# Reaching a set volume per atom in Si5Ge4C (R3m) by varying the strain along [1-100] under uniaxial stress

Which strain along [1-100] under uniaxial stress puts the volume per atom of Si5Ge4C (R3m) at 19.36 Å³, within 0.02 Å³? Calculations with r2SCAN in the unnamed code settle it. Runs are only available at 0, +1, +2 and +3 %.

Starting at +1 %: 19.25 Å³.

Since stretching a crystal usually gives it more volume and the value so far is too low, +2 % is the next setting to try. It gives 19.36 Å³.

Close enough to 19.36 Å³, so that ends the search after two runs.